We sought the share of V replaced by Hf at which the mean nearest-neighbour distance of VCo (CsCl type) reaches 2.66 Å, within 0.01 Å, using HSE06 calculations in the unnamed plane-wave code. Within this study, runs can be made at 0, 25, 50, 75 and 100 % and at no other setting.

The first run, at 25 %, gives 2.59 Å. The value falls short of the target, and with a single run the direction is unknown. At 0 %, a second calculation gives 2.52 Å. The linear estimate from the last two runs is about 50 %. Choosing the nearest setting, 50 %, gives 2.66 Å. This lies within the tolerance, and the search for 2.66 Å ended after three runs.